Which of 13 crystals of four elements has an effective hole mass of 1.1 mₑ, within 0.1 mₑ? The effective hole mass is calculated with HSE06 in VASP 6.6.1, one candidate at a time. The structures used here were relaxed with r2SCAN in advance.

For each candidate, the minimum direct gap from earlier calculations is as follows.

| candidate | structure | minimum direct gap (eV) |
|---|---|---|
| Ag2BiSbO4 | C2 | 2.06 |
| CaCu2GeTe4 | I-4 | 0.74 |
| MgGaInO4 | Imma | 3.91 |
| Na2BiSbO4 | C2 | 2.03 |
| Ga4SbAs2P | P-42m | 0.92 |
| Al2CuAsSe2 | I-4m2 | 1.85 |
| Zn2BeSeS2 | P3m1 | 3.16 |
| Ge8Te4SeS3 | R-3m | 0.50 |
| Al2BAsP2 | P3m1 | 1.41 |
| Si2GeSn3N8 | Cm | 2.40 |
| Li2CuPS4 | I-4 | 3.38 |
| K2BiSbO4 | C2 | 2.69 |
| Hf2InPt2Sb | I-42d | 1.20 |

Among crystals of four elements, a larger minimum direct gap has mostly gone with a larger effective hole mass in earlier results, and the choice follows this.

First: MgGaInO4, with an effective hole mass of 1.3 mₑ.

Too high, so next is Li2CuPS4, with its smaller minimum direct gap (3.38 eV). It comes out at 1.1 mₑ.

This is the crystal the search was for, and no further candidate is checked.